## Searching sheets that contain selenium for a crystal with a target electron affinity

This search looks through 10 sheets that contain selenium for an electron affinity of 5.11 eV, within 0.06 eV. I ran optB88-vdW calculations in VASP 6.6.1 for one candidate after another. I took the structures from an earlier relaxation at the PBE+D3(BJ) level. The table below gives the band gap of each candidate, taken from earlier calculations.

| candidate | form | band gap (eV) |
|---|---|---|
| Bi2Se3 | single layer | 1.0 |
| WMoTe2Se2 | single layer | 1.3 |
| InSe | single layer | 1.6 |
| MoSeS | 2 layers | 0.9 |
| WMoSe4 | 2 layers | 1.1 |
| Sb2Se3 | 2 layers | 0.3 |
| Ta2GaBiSe8 | 2 layers | 0.6 |
| WSeS | 4 layers | 0.8 |
| SnSeS | 5 layers | 0.7 |
| InBiSe3 | 2 layers | 0.5 |

Earlier results for sheets that contain selenium show that those with a larger band gap mostly have a smaller electron affinity. I use this to guide the choice.

I started with MoSeS and obtained 3.96 eV. Since the value falls short of the target, I took Sb2Se3, whose band gap is smaller at 0.3 eV. The result was 5.13 eV. This is the crystal the search was meant to find, and no further candidates need checking.